SiGe3O8 (C2/m): the share of Ge replaced by Sn needed for a target density

The aim is the share of Ge replaced by Sn at which the density of SiGe3O8 (C2/m) comes to 6.02 g/cm³, within 0.04 g/cm³. The runs use PBEsol in VASP. The accessible settings are limited to 0, 33.3, 66.7 and 100 %.

Run one, at 100 %: 6.44 g/cm³.

Starting from an end of the range gave a value that was too high. All remaining settings lie on one side, and 66.7 % is next. The result is 6.27 g/cm³.

The linear estimate from the last two runs is about 18 %. The closest setting available is 33.3 %, which gives 6.01 g/cm³.

The value falls within the tolerance, and no further runs are needed.